Can one of 10 crystals that contain molybdenum reach a density of states near the Fermi level of 0.81 states/eV per atom? A match within 0.03 states/eV per atom counts. We test candidates one after another with rVV10, run in VASP 6.6.1. The atom positions and cell shapes come from an earlier relaxation with r2SCAN. One property is known from the start: the mean atomic mass. The table lists it for every candidate.

\begin{tabular}{lr}
\hline
candidate & mean atomic mass (u) \\
\hline
W2Mo3 (Fmmm) & 131.1 \\
TaIr2Mo5 (P-4m2) & 130.6 \\
AlMo2 (I4/mmm) & 73.0 \\
TiIr2Mo5 (P-4m2) & 114.0 \\
MoO2 (P4\_2/mnm) & 42.6 \\
Hf3MoN4 (Imm2) & 85.9 \\
W2MoSi5Ge (Cm) & 75.2 \\
TiMo3 (R-3m) & 83.9 \\
NbIr2Mo5 (P-4m2) & 119.6 \\
TaCo3Ru3Mo (P-4m2) & 94.6 \\
\hline
\end{tabular}

A rule of thumb guides the next pick. In earlier results for crystals that contain molybdenum, those with a higher mean atomic mass mostly have a higher density of states near the Fermi level.

First up is TaIr2Mo5, with a density of states near the Fermi level of 1.11 states/eV per atom.

To bring the value down, we need a lower mean atomic mass. TiIr2Mo5 has 114.0 u and gives 1.03 states/eV per atom.

A straight line through the last two results puts the target at a mean atomic mass of about 68.4 u. Of the crystals left, AlMo2 comes closest, at 73.0 u. It gives 0.82 states/eV per atom.

So the search has found its crystal. It took three runs.